The task: find the strain along [110] under uniaxial stress that gives Cs2LiYCl6 (Fm-3m) a static permittivity of 9.34, within 0.05. We use r2SCAN in the unnamed plane-wave code. The available runs use -1, 0, +1 and +2 %, and nothing lies in between.

Starting at 0 %, we find 9.49.

The result lies above the target, and one run leaves the direction open. We therefore calculate at +2 % and find 10.33.

We reverse direction, because the last step increased the distance to the target. At -1 % we get 9.37.

That is close enough to the target of 9.34, and the search ends here.